For InB2N3 (P3m1), the strain along [0001] under uniaxial stress is sought at which the volume per atom comes to 8.547 Å³, with a tolerance of 0.008 Å³. The runs are PBEsol calculations performed in the unnamed code. Calculations can be carried out only at -3.6, -2.4, -1.2 and 0 %.

Starting at −3.6 %, the calculation returns 8.499 Å³. The current value is too low. It is known that stretching a crystal usually gives it more volume. The search therefore moves to −2.4 %, which yields 8.550 Å³. The result is within the tolerance, so the search is complete after two runs. From interpolation between the calculated points, a value of exactly 8.547 Å³ corresponds to about −2.47 %.